## Choosing the biaxial strain in the (100) plane for a set volume per atom in Ge2Sb2Te5 (Cm)

Wanted is the biaxial strain in the (100) plane at which the volume per atom of Ge2Sb2Te5 (Cm) comes to 31.37 Å³, give or take 0.09 Å³. The answer comes from calculations with PBEsol in SIESTA 5.4.2. Runs are possible only at 0, +1.2, +2.4 and +3.6 %.

The first run is at 0 % and gives 30.78 Å³. So far the value is too low. It is known that stretching a crystal usually gives it more volume. This points to +1.2 % as the next setting. The result is 31.40 Å³. This is within the tolerance of the target. The search ends with two runs in total. For exactly 31.37 Å³, interpolation between the runs gives about +1.14 %.